The aim is to find the biaxial strain in the (001) plane that gives Al4Ni2IrRu (Pmm2) a volume per atom of 12.800 Å³, within 0.020 Å³. This is worked out with a series of calculations using PBEsol in VASP 6.6.1. The choice is limited to the settings that can actually be calculated, namely 0, +0.75, +1.5 and +2.25 %.

We start at +2.25 % and get 12.921 Å³. With the current value too high, we can use a simple physical fact. Stretching a crystal usually gives it more volume. Following this, the search moves to +0.75 % and obtains 12.693 Å³. A straight line through the last two runs reaches the target at about +1.45 %. The nearest available setting is +1.5 %, which gives 12.808 Å³. That is within the tolerance, so the search ends here after three runs.